# Electron affinity among sheets that contain cadmium

Calculations with LDA in CP2K are made, one candidate after another, to find which of 9 sheets that contain cadmium reaches an electron affinity of 3.98 eV within 0.05 eV.

Earlier calculations provide the mean nearest-neighbour distance for every candidate. These values are given in the following table.

| candidate | form | mean nearest-neighbour distance (Å) |
|---|---|---|
| MgCdCl4 | 2 layers | 2.524 |
| CdI2 | single layer | 2.962 |
| CdBiClO2 | 2 layers | 2.224 |
| CdCl2 | 2 layers | 2.619 |
| ZnCdBr4 | single layer | 2.622 |
| CdBr2 | parallel, Br over Cd | 2.758 |
| ZnCdBr2Cl2 | 2 layers | 2.521 |
| CdF2 | single layer | 2.235 |
| CdMoSeO6 | single layer | 1.813 |

Among sheets that contain cadmium, a larger mean nearest-neighbour distance has generally gone together with a smaller electron affinity in earlier results, and the search makes use of this. For ZnCdBr2Cl2, the first candidate, the calculation yields 4.15 eV. This is too high, so a crystal with a larger mean nearest-neighbour distance is taken next: CdCl2, whose mean nearest-neighbour distance is 2.619 Å. It gives 4.56 eV. The result for CdCl2 moved away from the target, contrary to the rule of thumb. The mean nearest-neighbour distance is therefore not the only factor, and the search continues. As the result exceeds the target, the next candidate should have a larger mean nearest-neighbour distance. CdI2, with 2.962 Å, gives 4.01 eV. The search thus ends with this crystal, whose value matches the target of 3.98 eV within the tolerance.